Calculations with r2SCAN+rVV10 in VASP are performed on one candidate at a time to find which of 9 crystals of space group P3m1 has a mean nearest-neighbour distance of 2.1387 Å, within 0.0300 Å. Known values of the mean atomic mass for the candidates are collected in the following table.

```json
[
  {"candidate": "BaAlSiH", "mean atomic mass (u)": 48.35},
  {"candidate": "PbI2", "mean atomic mass (u)": 153.67},
  {"candidate": "NbMoSe3S", "mean atomic mass (u)": 76.30},
  {"candidate": "ScGe2BiTe5", "mean atomic mass (u)": 115.24},
  {"candidate": "Al3B3P2N4", "mean atomic mass (u)": 19.28},
  {"candidate": "BeCdSeS", "mean atomic mass (u)": 58.11},
  {"candidate": "Ge3Sn2Pb4C3", "mean atomic mass (u)": 110.01},
  {"candidate": "CaMn2AsP", "mean atomic mass (u)": 51.17},
  {"candidate": "Ti4Te7Se", "mean atomic mass (u)": 96.97}
]
```

The choice of candidates was guided by earlier results for crystals of space group P3m1, according to which those with a higher mean atomic mass mostly show a larger mean nearest-neighbour distance. Calculation of BeCdSeS as the first candidate yields 2.2896 Å. The result lies above the target. Accordingly, BaAlSiH, whose mean atomic mass of 48.35 u is lower, is calculated next and gives 2.1409 Å. This crystal is therefore the one that was sought, and the search was concluded after two runs.